Question: at which pressure does the density of NbAl4Mo (P2) reach 5.548 g/cm³, within 0.020 g/cm³? Calculations with CHGNet 0.3.0 in the chgnet package answer it. Settings are limited to 0, 2.5, 5, 7.5 and 10 GPa.

First run at 0 GPa: 5.178 g/cm³. Pressure raises the density. With the current value too low, the next setting is 2.5 GPa, which yields 5.290 g/cm³.

Drawing a straight line through the last two results puts the target near 8.3 GPa. The closest available setting is 7.5 GPa, which gives 5.471 g/cm³. The linear estimate from the last two runs is about 9.6 GPa, so the next run is at 10 GPa, the nearest setting: 5.542 g/cm³. With 5.542 g/cm³ at 10 GPa, the target is reached after four runs.